The mean nearest-neighbour distance of Sn2SeS3 (P2_1/m) is to be brought to 2.584 Å, within 0.001 Å, by choosing the biaxial strain in the (001) plane. PET-OMat-S+D3(BJ) calculations in UPET are used. Runs can be made at -2.25, -1.5, -0.75 and 0 % only.

At 0 %, the first result is 2.606 Å. The result so far was too high. Since stretching a crystal usually moves its atoms apart, the next run used -0.75 %. It gave 2.599 Å. A straight line through the last two runs reaches the target at about -2.36 %. The nearest available setting is -2.25 %. It gives 2.584 Å. The result lies within the tolerance. No further runs were needed.